At which pressure does the mean nearest-neighbour distance of GeSe (rock salt) come to 2.8018 Å, within 0.0010 Å? We answer this with r2SCAN runs in the unnamed code. The only settings we can calculate are 0, 0.5, 1 and 2 GPa.

We start at 0 GPa and get 2.8096 Å. So far the value is too high, and pressure usually brings the atoms closer together. This points to 1 GPa as the next setting. It gives 2.7952 Å.

From the last two runs a straight line gives roughly 0.54 GPa. We take 0.5 GPa as the nearest setting. Result: 2.8023 Å. That is within the tolerance. The search takes three runs in total.

The following table collects the runs above in chronological order.

```
pressure (GPa)  mean nearest-neighbour distance (Å)
0                                            2.8096
1                                            2.7952
0.5                                          2.8023
```